We look for the thickness of a film with (110) faces at which the minimum direct gap of ZnTe (zinc blende) reaches 2.320 eV, within 0.010 eV, using r2SCAN+D3(BJ) in the unnamed plane-wave code. Prior to these calculations, each structure was relaxed using PBEsol. Only the settings 6.4, 10.7, 15 and 19.3 Å are available for runs.

Starting at 10.7 Å, the calculation yields 2.277 eV.
This lies below the target. A second run at 19.3 Å sets the direction and gives 2.131 eV.
Since the value moved away, we try 6.4 Å instead, which yields 2.327 eV.
Since this falls within the tolerance, no further run is needed.